At which thickness of a film with (110) faces does the band gap of CdO (zinc blende) reach 0.652 eV, within 0.040 eV? We answer this with PBE calculations in Quantum ESPRESSO 7.5. The available settings are 3.6, 7.3, 10.9 and 14.6 Å, and no others can be used for a run.

The starting run at 14.6 Å comes out at 0.352 eV. With the first run at one end of the range giving too low a value, the search can only continue toward the other end. The next step is 10.9 Å, which yields 0.471 eV.

The direction was right, the step too short. At 7.3 Å, further on, the result is 0.657 eV. Since this lies within the tolerance, we stop here.